## Matching a required minimum direct gap within crystals of three elements

This search targets a minimum direct gap of 4.3 eV, within 0.1 eV, among 11 crystals of three elements. Each candidate is calculated separately with RPBE in SIESTA. Below, each candidate is given with its formation energy from prior calculations.

| candidate | structure | formation energy (eV/atom) |
|---|---|---|
| Ti2GeO6 | C2 | -2.4422 |
| Sc3In2N5 | C2/m | -1.0056 |
| NbGaC2 | P6_3mc | 0.2469 |
| Al2SbAs | P-4m2 | -0.3364 |
| CaPdF6 | R-3 | -2.4496 |
| CaPdBr6 | R-3 | -1.0544 |
| ZrHfO4 | Pban | -3.2890 |
| Mg3ZnO4 | P4/mmm | -2.3939 |
| LiTaO3 | R3c | -2.6412 |
| Hf2Ti3O10 | R-3m | -2.8769 |
| Sc3InO6 | R3 | -2.8958 |

Earlier results for crystals of three elements show that a higher formation energy mostly goes with a smaller minimum direct gap, which guides the choice of candidates.

1. Starting with CaPdF6, we obtain a minimum direct gap of 1.9 eV.
2. This is too low, so a crystal with a lower formation energy follows: ZrHfO4, with -3.2890 eV/atom. It gives 4.3 eV.

No further candidates need to be examined, since this crystal meets the tolerance.